This study searches 11 crystals that contain ruthenium for an elastic constant C12 of 144 GPa within 4 GPa. Each candidate is evaluated in turn with MACE-MPA-0 as implemented in MACE.

The formation energy of each candidate, known from earlier calculations, is listed below.

```
candidate,structure,formation energy (eV/atom)
Ti2FeRu,P4/mmm,-0.585
TiAlNiRu,P4mm,-0.647
Al3NiIrRu,P4mm,-0.783
TaAgRu2,Heusler,0.117
Sr3Zr2RuO9,P4/mmm,-2.857
Al2CuRu,P4/mmm,-0.531
Al3NiPtRu,P4mm,-0.794
Pd3Ru,Cu3Au type,0.205
NiPdRu2Si2,P-6m2,-0.313
VRuGe2,Heusler,-0.091
Sr3Ti2RuO9,P4/mmm,-2.834
```

Earlier results for crystals that contain ruthenium indicate that those with a higher formation energy mostly also have a higher elastic constant C12, and this trend guides the choice of candidates. Sr3Zr2RuO9 is calculated first and gives 84 GPa. With the value too low, a higher formation energy is sought, and Al3NiPtRu (-0.794 eV/atom) is selected. It returns 150 GPa. The result is above the target, so Sr3Ti2RuO9, with a lower formation energy of -2.834 eV/atom, is calculated next and gives 115 GPa. The search concludes without identifying a suitable crystal. The data gathered so far, together with the search criterion, place the required formation energy in the range -2.834 eV/atom to -0.794 eV/atom, yet no candidate still awaiting calculation lies in this range. The nearest value, 150 GPa, belongs to Al3NiPtRu.